### Finding the strain along [001] under uniaxial stress that gives TiAl8CuRh2 (Cmmm) the wanted mean nearest-neighbour distance

We want to know at what strain along [001] under uniaxial stress the mean nearest-neighbour distance of TiAl8CuRh2 (Cmmm) comes to 2.5727 Å, give or take 0.0020 Å. To find out, we run PBE in GPAW. You can pick from -1.5, 0, +1.5 and +3 %, and no other settings are possible for the runs.

We start at 0 % and get 2.5887 Å. A value that is too high has to be corrected, and because stretching a crystal usually moves its atoms apart, the correction means going to -1.5 %. That run gives 2.5739 Å. That is close enough to 2.5727 Å, and the search ends after two runs.